## Biaxial strain in the (100) plane required for a given strain normal to the plane of TaPt3Se2S6 (P2/m)

Calculations with PBE+D3(BJ) in VASP determine which biaxial strain in the (100) plane brings the strain normal to the plane of TaPt3Se2S6 (P2/m) to 2.612 %, within 0.300 %. The settings at which a run can be performed are -2, -1, +1 and +2 %, and no intermediate values are available.

The first run, at +2 %, gives -2.566 %. With the result too low, the search turns to the side indicated by physics: a crystal that is stretched in a plane usually gets thinner across it. Accordingly, -1 % is run next and returns 1.346 %.

By a linear estimate through the last two points, the target lies at about -2.0 %. The next run uses -2 % and yields 2.738 %. With this result inside the tolerance of the target, the search is complete.